Among 14 crystals that contain magnesium, the workflow searches for one with a bulk modulus of 57 GPa within 4 GPa. The bulk modulus is obtained from MACE-MPA-0 calculations in MACE 0.3.16, one candidate at a time. Previous calculations have determined the mean nearest-neighbour distance of each candidate. These values are collected in the table below.

<table>
<tr><th>candidate</th><th>structure</th><th>mean nearest-neighbour distance (Å)</th></tr>
<tr><td>Mg8Si2GeSn</td><td>I4/mmm</td><td>2.7873</td></tr>
<tr><td>Mg2ZnHgO4</td><td>I4mm</td><td>2.0784</td></tr>
<tr><td>MgCd3HgTe5</td><td>Imm2</td><td>2.8597</td></tr>
<tr><td>MgBe4Au3</td><td>R3</td><td>2.4344</td></tr>
<tr><td>BaMg2P2</td><td>P-3m1</td><td>2.7586</td></tr>
<tr><td>Mg2ZnHgTe2S2</td><td>Fmm2</td><td>2.5356</td></tr>
<tr><td>MgHgSi2S6</td><td>R3</td><td>2.3461</td></tr>
<tr><td>Mg2ZnCdO4</td><td>Pm</td><td>2.0102</td></tr>
<tr><td>LuMgHg2</td><td>Heusler</td><td>3.0729</td></tr>
<tr><td>Mg2CdHg3O6</td><td>C2/m</td><td>2.0586</td></tr>
<tr><td>CaMgMn3O8</td><td>Cm</td><td>1.9512</td></tr>
<tr><td>MgZn3CoO5</td><td>Imm2</td><td>2.1492</td></tr>
<tr><td>MgTiSe3</td><td>Cm</td><td>2.5381</td></tr>
<tr><td>MgInAgSe3</td><td>Cm</td><td>2.6008</td></tr>
</table>

Among crystals that contain magnesium, a larger mean nearest-neighbour distance has mostly gone with a lower bulk modulus in earlier results. This trend guides the choice of candidates. For the first candidate, Mg2ZnCdO4, the calculation gives 101 GPa. Because the value is too high, the search turns to MgHgSi2S6, which has a larger mean nearest-neighbour distance (2.3461 Å). The calculation gives 67 GPa. From the last two points, a straight line predicts a mean nearest-neighbour distance of roughly 2.4449 Å. The nearest remaining crystal is MgBe4Au3, with 2.4344 Å. It yields 130 GPa. The value for MgBe4Au3 went in the wrong direction, despite what the mean nearest-neighbour distance suggested. The mean nearest-neighbour distance alone does not fix the result, so the search carries on. Since the value is too high, a candidate with a larger mean nearest-neighbour distance is chosen next. This is LuMgHg2, whose mean nearest-neighbour distance is 3.0729 Å, and its result is 58 GPa. That meets the target of 57 GPa within the tolerance, and the search stops after four runs.